The aim is to find the biaxial strain in the (0001) plane at which the mean nearest-neighbour distance of Ga3InSe2S2 (P3m1) reaches 2.4826 Å, within 0.0020 Å. This is determined by calculations with PBE+D3(BJ) in GPAW. Only the settings 0, +1.2, +2.4 and +3.6 % can be used for the runs.

Starting at 0 % gave 2.4613 Å.

As the result is too low and stretching a crystal usually moves its atoms apart, the search was moved accordingly. With +2.4 %, 2.4825 Å was obtained. The required value of 2.4826 Å is reproduced within the tolerance. No further settings were tried.